This section determines which biaxial strain in the (001) plane brings the strain normal to the plane of TiW2 (Cmmm) to -1.232 % within 0.200 %, using revPBE in the unnamed code. Calculations are available only at -1.5, -0.75, +0.75 and +1.5 %.

The first run, at +1.5 %, gives -1.720 %. It is known that a crystal that is stretched in a plane usually gets thinner across it. Given a result that is too low, the search continued with -0.75 %, which gave 0.810 %. A straight line through the previous two results crosses the target at about +1.07 %. Taking the nearest available setting, +0.75 %, yields -0.845 %. The search ends without a suitable setting. The target -1.232 % lies between the results for the neighbouring settings +0.75 % and +1.5 %, but neither falls within the tolerance. The closest is +0.75 %, with -0.845 %, and a straight line between the two results reaches the target at about +1.08 %.